Finding the share of S replaced by Te that gives Ta2PdSe3S3 (single layer) a target lattice parameter b

This search looks for the share of S replaced by Te that brings the lattice parameter b of Ta2PdSe3S3 (single layer) to 19.427 Å, to within 0.040 Å, using PBE calculations in GPAW 26.7.0. The set of permitted settings is limited to 0, 33.3, 66.7 and 100 %.

The initial run is made at 0 % and gives 18.758 Å.

Only settings on one side of the first run remain, since that run sat at the end of the range and fell below the target. Running 66.7 % gives 19.403 Å.

The target of 19.427 Å is met within the tolerance after two runs.